### Search over the thickness of a film with (11-20) faces for a target work function of HfB2 (P6/mmm)

The question addressed here was at which thickness of a film with (11-20) faces the work function of HfB2 (P6/mmm) would equal 4.49 eV to within 0.01 eV. It was answered with PBEsol calculations in VASP 6.6.1. The grid of settings comprised 6.3, 7.8, 9.4 and 10.9 Å only.

The initial setting was 6.3 Å, giving 4.31 eV. The starting run was made at the end of the available range, and its value was too low. Only settings on one side were left, and 7.8 Å was tried next. It gave 4.33 eV. The last step had moved in the right direction but not far enough, so the next run was made further on, at 10.9 Å. It gave 4.49 eV. This lay close enough to the target of 4.49 eV, and the search stopped after three runs.